This section searches 9 crystals of space group P4_2/mmc for a Young's modulus of 63.46 GPa, with a tolerance of 10.00 GPa. We compute the Young's modulus of one candidate after another with r2SCAN in the unnamed code. The starting point is the volume per atom of each candidate, which earlier calculations supply as follows.

```
candidate  volume per atom (Å³)
NiSe                     18.519
SnSe                     30.213
NiO                       9.645
PdSe                     21.873
ReW3                     15.809
CuO                      10.734
PtSe                     21.648
LiCuS                    14.302
TaW3                     16.589
```

The choice of the next candidate follows a trend seen in earlier results for crystals of space group P4_2/mmc: a larger volume per atom mostly comes with a lower Young's modulus.

1. A first calculation, for SnSe, returns 19.67 GPa.
2. Too low a value calls for a smaller volume per atom. With 21.648 Å³, PtSe fits, and its calculation yields 70.70 GPa.

The crystal therefore satisfies the condition, and the search stops here.